This section records a search for the share of Se replaced by Te at which the band gap of BaSe (rock salt) equals 1.523 eV to within 0.020 eV. All runs used PBEsol in VASP. Calculations are possible at 0, 25, 50, 75 and 100 % only, and at no other setting.

At 100 %, the first run gives 1.454 eV.
At the extreme setting used first, the result was too low. I therefore turned to the remaining side and ran 50 %, which gives 1.574 eV.
A straight line through the last two runs reaches the target at about 71 %. The nearest setting available is 75 %, which gives 1.522 eV.
The result meets the target of 1.523 eV within the tolerance, so the search ends after three runs.